# Finding the strain along [1-100] under uniaxial stress that gives Li2TaNbO6 (R3) a target minimum direct gap

For Li2TaNbO6 (R3), we look for the strain along [1-100] under uniaxial stress at which the minimum direct gap comes to 3.55 eV within 0.01 eV. All runs use PBEsol and are done in Quantum ESPRESSO. Runs can be done at 0, +1.5, +3 and +4.5 %, but not at any setting in between or beyond.

A first calculation at +1.5 % yields 3.48 eV.

That is too low, and one run does not show which way to go, so a second run is made at +3 %. It gives 3.41 eV.

A straight line through the last two runs reaches the target at about 0.0 %. The nearest available setting is 0 %, which gives 3.55 eV.

That is close enough to the target of 3.55 eV, so the search ends after three runs.